The share of Al replaced by Sc at which AlBN2 (P3m1) has a volume per atom of 10.073 Å³ (tolerance 0.090 Å³) is determined from a series of PBEsol calculations with SIESTA. Calculations are available only at 0, 33.3, 66.7 and 100 %.

An initial calculation at 33.3 % gives 8.827 Å³. This is too low. The direction of the dependence is not yet known, so a second run is made at 100 %. It gives 10.015 Å³. This meets the target within the tolerance. No further runs were made.